### Finding the biaxial strain in the (001) plane that gives Y3ZnTlP4 (P-43m) its wanted volume per atom

At which biaxial strain in the (001) plane does the volume per atom of Y3ZnTlP4 (P-43m) reach 28.958 Å³, within 0.050 Å³? Calculations with WC in SIESTA answer this. Only the settings -1.6, -0.8, 0, +0.8 and +1.6 % are available for a run, and the search stays within them.

We start at +1.6 % and obtain 29.621 Å³. At this point the value is too high. The next run uses 0 %, because stretching a crystal usually gives it more volume, and it gives 29.164 Å³. A straight line through the last two runs reaches the target at about -0.72 %. The nearest available setting is -0.8 %, and it gives 28.946 Å³. This lies within the tolerance, so the search stops after three runs.